The maximum zone-centre phonon frequency without LO shift of crystals of space group I4/mmm: a search for a given value

The question was which of 11 crystals of space group I4/mmm had a maximum zone-centre phonon frequency without LO shift of 891 cm⁻¹, within 20 cm⁻¹. The maximum zone-centre phonon frequency without LO shift was calculated for one candidate at a time with PET-OMat-S in UPET.

For each candidate, the mean nearest-neighbour distance from earlier calculations is collected in the table below.

| candidate | mean nearest-neighbour distance (Å) |
|---|---|
| NaGa4 | 2.73 |
| Zn6SnSe7 | 2.64 |
| Al2FeNi5 | 2.51 |
| BeCu2S2 | 2.49 |
| LiCu2N2 | 1.93 |
| In4Cu3 | 2.79 |
| SnPb2SeS2 | 2.98 |
| Cd6SnSe7 | 2.85 |
| Ca2CuI2Cl4 | 2.59 |
| Co4Pt5 | 2.64 |
| HfTi6N7 | 2.11 |

Among crystals of space group I4/mmm, earlier results had shown that a larger mean nearest-neighbour distance was mostly accompanied by a lower maximum zone-centre phonon frequency without LO shift. I used this to choose the next candidate.

Starting with HfTi6N7, the maximum zone-centre phonon frequency without LO shift was found to be 603 cm⁻¹.

As the result lay below the target, LiCu2N2 was taken next for its smaller mean nearest-neighbour distance of 1.93 Å, and it gave 893 cm⁻¹.

This was the crystal that had been sought, and the search ended there.